The question is which of 13 crystals of space group R3 has an elastic constant C12 of 109.87 GPa, within 4.00 GPa. The elastic constant C12 is calculated with MACE-MPA-0+D3(BJ) in MACE, one candidate at a time. Below is the volume per atom of each candidate, taken from earlier calculations.

```
candidate	volume per atom (Å³)
MgZn3Si2Sn2O12	10.3
LuGa3O6	10.6
LaGaB2O6	11.8
MgZnSn2O6	11.5
ScAlBi2O6	12.5
CsLiNb2O6	17.6
Sc4Al2GaInO12	10.7
Li2SnTeO6	10.5
LaScAl2O6	10.5
MgZnSi2O6	9.0
NaLiTaNbSe6	22.6
Hf3Si3N8	11.3
MgZnGe2O6	10.0
```

In earlier results for crystals of space group R3, the elastic constant C12 was mostly lower where the volume per atom was larger. I took this as the guide for the search.

The first candidate is LaScAl2O6, with an elastic constant C12 of 135.79 GPa. Above the target. ScAlBi2O6 has a larger volume per atom, 12.5 Å³, and gives 112.51 GPa. So this crystal is the one that was wanted, and no further candidates need to be checked.